Selection by electron affinity from films with (11-20) faces that contain tin

This section searches 9 films with (11-20) faces that contain tin for an electron affinity of 3.2 eV ± 0.1 eV. Calculations use PBE in GPAW, one candidate at a time.

Table: band gap per candidate, from earlier calculations.

| candidate | crystal structure | film | band gap (eV) |
|---|---|---|---|
| Ge2SnTe3(11-20) | – | 13 Å, Sn at the surface | 0.19 |
| SiSn(11-20) | P3m1 | 4.3 Å, H-capped | 1.81 |
| BaSnF6(11-20) | R-3 | 7.6 Å | 5.31 |
| CdSnBiP(11-20) | R3m | 8.9 Å | 0.48 |
| Si3Sn(11-20) | P3m1 | 6.1 Å, H-capped | 1.99 |
| GeSn(11-20) | R-3m | 4.4 Å, H-capped | 1.38 |
| ZnSnBi2(11-20) | R3m | 4.7 Å | 0.37 |
| Ge2Sn(11-20) | P3m1 | 8.6 Å, H-capped | 0.65 |
| MgSnTeC(11-20) | R3m | 7.8 Å | 0.21 |

Trend used for selection, valid for films with (11-20) faces that contain tin: a larger band gap usually goes with a smaller electron affinity, according to earlier results.

Candidate 1: Ge2Sn(11-20), result 3.9 eV.

Above target. A candidate with a larger band gap is taken: Si3Sn(11-20), band gap = 1.99 eV, giving 3.1 eV.

This is the crystal being searched for, and the search ends.